Which of these 8 films that contain gallium has an ionisation energy of 4.880 eV, within 0.040 eV? I calculate the ionisation energy one candidate at a time, with HSE06 in VASP 6.6.1. The geometries come from an earlier r2SCAN relaxation.

I start from the band gaps calculated earlier for each candidate.

| candidate | crystal structure | film | band gap (eV) |
|---|---|---|---|
| GaIn3Te2Se2(100) | C2 | 4.1 Å | 2.1 |
| Ga3In2Sb5(100) | Imm2 | 6.7 Å | 0.7 |
| GaIn2Sb3(010) | Imm2 | 6.8 Å | 0.6 |
| Al4GaAsP4(11-20) | R3m | 7.8 Å | 2.0 |
| Ga4BSb2As3(11-20) | R3m | 4.0 Å | 2.0 |
| AlGa4Sb2As3(11-20) | R3m | 8.3 Å | 1.5 |
| GaAs(001) | Pa-3 | 10.4 Å | 1.2 |
| Al3Ga2As5(11-20) | R3m | 4.0 Å | 2.5 |

Earlier results for films that contain gallium show that those with a larger band gap mostly have a higher ionisation energy. I use this to choose candidates.

I start with Al3Ga2As5(11-20). Its ionisation energy comes out at 5.949 eV.

That is above the target. Next is Ga3In2Sb5(100), with a smaller band gap of 0.7 eV. Result: 5.017 eV.

Too high. Moving to a smaller band gap, the next choice is GaIn2Sb3(010) (0.6 eV), which yields 4.862 eV.

That matches 4.880 eV, so the search ends here.